The band gap of crystals of space group I-4: locating a crystal with a wanted value

Among 12 crystals of space group I-4, the one with a band gap of 2.97 eV is to be found, to within 0.10 eV. The candidates are calculated one at a time in GPAW with r2SCAN.

For each candidate, the formation energy has been calculated before. The values are as follows.

```
candidate,formation energy (eV/atom)
KGa2AuTe4,-0.4424
BeCdGe2As4,-0.1678
Si9Sn,0.0427
CdCu2GeTe4,-0.2252
ZnAg2SnS4,-0.5186
Cu2ZnSnS4,-0.5968
SiSnPb2P4,0.0173
Cd2GePbAs4,-0.1153
LiAl2AgTe4,-0.6494
MgZn4S5,-1.1339
AlGaAg2Te4,-0.3953
LaScNb2O8,-3.3552
```

Earlier results for crystals of space group I-4 show that those with a higher formation energy mostly have a smaller band gap. This is used to guide the choice of the next candidate.

A value of 4.00 eV is obtained for LaScNb2O8, the first candidate. The result lies above the target. For this reason MgZn4S5 is taken next, as its formation energy is higher (-1.1339 eV/atom). A value of 2.97 eV is obtained. The crystal that was sought has thus been found.